# The biaxial strain in the (0001) plane at which HfTiC2 (R-3m) reaches a set mean nearest-neighbour distance

This section looks for the biaxial strain in the (0001) plane that gives HfTiC2 (R-3m) a mean nearest-neighbour distance of 2.227 Å, within 0.002 Å. All runs use PBE in Quantum ESPRESSO. Calculations are available only at -2.25, -1.5, -0.75 and 0 %.

A first calculation at 0 % yields 2.233 Å.

A result that is too high calls for a change of setting. The change is chosen because stretching a crystal usually moves its atoms apart. -0.75 % is taken next. It yields 2.224 Å. -0.75 % and 0 % are neighbouring settings. The target of 2.227 Å lies between their results. Neither result is within the tolerance. The closer one is -0.75 %, with 2.224 Å. A straight line between the two results reaches the target at about -0.50 %.